My question here is which of 13 crystals of space group R-3m reaches a band gap of 8.501 eV, with a tolerance of 0.300 eV. I answered it by calculating candidates one after another with HSE06 in VASP. The crystal structures used here had previously been relaxed with PBEsol. The candidates and their known mean atomic masses are as follows.

```
candidate,mean atomic mass (u)
CdCN2,38.11
Na3LiO2,17.98
ZnPbS2,84.17
NaInS2,50.48
YAlIn2N4,50.19
AgAu,152.42
Zr3Hf3N8,65.80
NaInSe2,73.94
BaCaF4,42.23
Y2Al3In3N8,44.70
LiAlO2,16.48
NaRhO2,39.47
NaInO2,42.45
```

Among crystals of space group R-3m, a higher mean atomic mass has mostly gone together with a smaller band gap in earlier results, and I let this guide my choice.

I began with NaInSe2, for which the band gap comes out as 1.899 eV.

The result is below the target. Moving to a lower mean atomic mass, I took LiAlO2, at 16.48 u, which gives 8.343 eV.

The search is over: this is the crystal that meets the target of 8.501 eV.